The aim is to locate the volume per atom for which the pressure of InP (zinc blende) comes to -3.9 GPa within 0.3 GPa, using PBEsol+D4 in VASP 6.6.1. Runs are only possible at 24.16, 24.663, 26.173 and 26.677 Å³, so the answer has to come from one of those settings.

The first run, at 24.16 Å³, gives 2.4 GPa. Because a smaller volume means a higher pressure, a result that is too high points toward 26.173 Å³. Running that setting gives -3.0 GPa. Drawing a straight line through the two most recent points puts the target near 26.51 Å³, so the next run is at 26.677 Å³, the closest setting available, and it yields -4.0 GPa. This is close enough to the target of -3.9 GPa, and the search ends after three runs.